At what strain along [010] under uniaxial stress does Si3Sn2C5 (Cm) reach a minimum direct gap of 1.50 eV, within 0.01 eV? Calculations with PBE in GPAW can answer that, as follows. Runs can be set up at -2.4, -1.2, 0, +1.2 and +2.4 %, but not at any setting other than these.

A first run at 0 % comes out at 1.67 eV. Too high so far. To see which way the value moves, a second run at −1.2 % is needed, and it gives 1.59 eV. A straight line through the last two runs reaches the target at about −2.6 %. The nearest available setting is −2.4 %, which gives 1.50 eV. That counts as a match for the target, and the search is finished after three runs.

To keep track, this table collects each run mentioned above in chronological order.

```json
[
  {"strain (%)": 0, "minimum direct gap (eV)": 1.67},
  {"strain (%)": -1.2, "minimum direct gap (eV)": 1.59},
  {"strain (%)": -2.4, "minimum direct gap (eV)": 1.50}
]
```